For Ca4ZnO5 (I4/mmm), the strain along [001] under uniaxial stress that gives a volume per atom of 13.56 Å³, within 0.01 Å³, is sought with PBE calculations in VASP 6.6.1. Only the settings -0.8, 0, +0.8 and +1.6 % are available for runs.

Run one: 0 %, with 13.45 Å³.

The value so far is too low. Since stretching a crystal usually gives it more volume, the next run uses +1.6 %, which gives 13.56 Å³.

The result lies within tolerance, and the search is complete after two runs.